At which share of Lu replaced by La does the density of LuN (rock salt) reach 9.19 g/cm³, within 0.30 g/cm³? Calculations with LDA in VASP answer this. Only the values 0, 25, 50, 75 and 100 % can be sampled in the calculations.

The starting point is 75 %. It gives 8.10 g/cm³. The result is below the target. A single run cannot show the direction, so the next run is at 50 %. It gives 9.24 g/cm³.

This is within the tolerance of the target. The search ends here. By interpolation, the value would be exactly 9.19 g/cm³ at about 51.1 %.